Selecting from crystals of space group Pm-3m that contain nitrogen by volume per atom

Which of 8 crystals of space group Pm-3m that contain nitrogen has a volume per atom of 11.357 Å³, to within 1.000 Å³? Each candidate is calculated in turn with PET-OMat-S in UPET 0.3.1. The mean atomic mass of each candidate is already known and is listed below.

| candidate | mean atomic mass (u) |
|---|---|
| Ba3PN | 91.4 |
| Ba3AsN | 100.2 |
| Co3InN | 61.1 |
| Ba3SbN | 109.6 |
| Ba3BiN | 127.0 |
| TiCr3N4 | 32.5 |
| Al3InN4 | 31.5 |
| InNi3N | 61.0 |

Earlier results for crystals of space group Pm-3m that contain nitrogen show that those with a higher mean atomic mass mostly have a larger volume per atom, which guides the choice of candidate.

The first calculation, for Ba3PN, gives a volume per atom of 32.406 Å³.

The result exceeds the target, so a crystal with a lower mean atomic mass is needed. Al3InN4, with 31.5 u, gives 9.799 Å³.

A linear estimate from the last two results points to a mean atomic mass of roughly 35.6 u. The closest remaining candidate is TiCr3N4, at 32.5 u, which gives 8.990 Å³.

Against expectation, the value for TiCr3N4 is further from the target, so the mean atomic mass is only part of the picture. As the result is too low, the search moves to a higher mean atomic mass, choosing InNi3N (61.0 u). This gives 11.557 Å³.

That matches the target of 11.357 Å³, and the search stops after four runs.